This section determines the biaxial strain in the (001) plane at which TiCo3Ir3Mo (P-4m2) has a density of 14.46 g/cm³, within 0.02 g/cm³, using PBEsol in GPAW 26.7.0. Runs are restricted to -1, 0, +1 and +2 %, and no intermediate settings can be computed.

Starting at 0 %, the calculation yields 14.60 g/cm³. Because stretching a crystal usually lowers its density, a value that is too high calls for a move toward +1 %. The run there gives 14.45 g/cm³. That is close enough to 14.46 g/cm³, so the search stops after two runs.